Which of these 8 crystals that contain bismuth has a band gap of 0.6 eV, within 0.1 eV? To find out, we calculate the band gap candidate by candidate, with PBE+rVV10L in VASP. The crystal structures were not relaxed with the same method. That step had already been done with PBE+D3(BJ).

The following table shows the mean atomic mass for all candidates, taken as known.

```
candidate	mean atomic mass (u)
Bi3SbTe6 (Pm)	151
LaBiS2O (P4/nmm)	86
Sc2Bi2Te3Se3 (Cm)	113
Bi3SbTe3Se3 (Pm)	137
Bi3Te2S (P-3m1)	152
BiSbS3 (Cm)	85
YBi2SbS6 (Cm)	82
BiSb2I2Cl (Pmc2_1)	124
```

In earlier results for crystals that contain bismuth, crystals whose mean atomic mass is higher mostly have a band gap that is smaller. This gives us a reasonable order in which to try the candidates.

The calculation for YBi2SbS6 comes first and gives 1.0 eV. This is too high, so we turn to a crystal with a higher mean atomic mass: BiSb2I2Cl, whose mean atomic mass is 124 u. It gives 0.0 eV. That lies below the target, so we look for a lower mean atomic mass. The choice is BiSbS3, whose mean atomic mass is 85 u, and the result is 0.6 eV. Since this falls within the tolerance, this crystal is the answer, found after three runs.